The question addressed here is which of 10 crystals that contain tellurium has a minimum direct gap of 2.9 eV, within 0.1 eV. The minimum direct gap is calculated for one candidate at a time with r2SCAN+D3(BJ)-ATM+SOC in the unnamed code. Previous calculations have established the mean nearest-neighbour distance of each candidate, and these values are summarized in the table.

```
candidate,mean nearest-neighbour distance (Å)
ZnTe (zinc blende),2.636
Ga4Te2SeS (P3m1),2.481
MoTeS (P6_3mc),2.521
HgZnTe2 (R3m),2.686
Be5CdTe6 (P31m),2.465
Zn5CdTe6 (P31m),2.648
Al4Te2SeS (P3m1),2.517
In4Te2SeS (P3m1),2.711
Li2ZrTeO6 (R3),1.944
MgHgTe2 (R3m),2.796
```

The choice of candidates rests on earlier findings for crystals that contain tellurium, according to which their mean nearest-neighbour distances and minimum direct gaps mostly vary in opposite directions. The initial candidate, Ga4Te2SeS, gives a value of 0.4 eV. Because this value is below the target, the next calculation concerns Li2ZrTeO6, whose mean nearest-neighbour distance is smaller, at 1.944 Å. It returns 4.1 eV. Since the value exceeds the target, the search turns to a crystal with a larger mean nearest-neighbour distance, namely Be5CdTe6 (2.465 Å). The result is 2.5 eV. The search ended without a match. The results obtained and the rule that guided the search indicate that the sought crystal would have a mean nearest-neighbour distance between 1.944 Å and 2.465 Å, yet none of the remaining candidates falls within that range. The closest result was that of Be5CdTe6, at 2.5 eV.